Target: a band gap of 2.4 eV, within 0.1 eV, from a pool of 12 crystals that contain lithium. Each run covers one candidate, using PBEsol in VASP.

Earlier calculations give the formation energy of each candidate, listed below.

```
candidate   structure  formation energy (eV/atom)
Li2MgIn       Heusler                       -0.25
LiAu2Pt          P2/m                       -0.26
Li2HSCl          Imma                       -1.18
LiCdAu6        P4/mmm                       -0.24
RbLiH2O2           Pm                       -1.41
LiInS            C2/m                       -0.55
LiSbTe2         P-3m1                       -0.44
LiInTl2Cl6     P4/mmm                       -1.20
NaLi7F8         Fm-3m                       -2.91
LiAlBr4          Cmmm                       -1.34
Li2AlGaSe4         Pc                       -0.97
LiAuRh2Pb8       P422                       -0.09
```

Earlier results for crystals that contain lithium show that those with a higher formation energy mostly have a smaller band gap. This guides the choice of candidates.

1. The first candidate is LiAu2Pt, with a band gap of 0.0 eV.
2. The value lies below the target. Next is Li2AlGaSe4, whose formation energy of -0.97 eV/atom is lower, and it gives 2.3 eV.

After two runs, Li2AlGaSe4 gives 2.3 eV, which meets the target of 2.4 eV.